**The volume per atom of crystals that contain oxygen and the search for a target value**

The aim is to find, among 11 crystals that contain oxygen, a crystal whose volume per atom is 17.2 Å³ within 0.2 Å³. Each candidate is calculated in turn with PET-OMat-S in UPET. Each candidate comes with a known mean atomic mass:

```
candidate	structure	mean atomic mass (u)
Li2TaAsO6	P4/m	36.57
LaCoAsO	P4/nmm	72.19
Li2MnFeO4	P2	23.58
Fe3Au3O8	R32	63.32
ZrTiO4	P2_12_12	33.85
CO2	P6_3/mmc	14.67
La2V2O7	Fd-3m	44.70
BaZrHfPbO6	Pmmm	71.02
KTlO2	R-3m	68.87
AlGa2InO6	R3	37.72
VBO4	I-4	20.96
```

The choice rests on earlier results for crystals that contain oxygen, in which a higher mean atomic mass mostly comes with a larger volume per atom.

First up is Li2TaAsO6, with a result of 10.5 Å³. Since the value is too low, BaZrHfPbO6 follows, with its higher mean atomic mass of 71.02 u. The result is 14.8 Å³. The result is too low. Next is LaCoAsO, whose mean atomic mass is higher at 72.19 u, and it gives 17.2 Å³. It is therefore the crystal that was sought, and no further candidates need checking.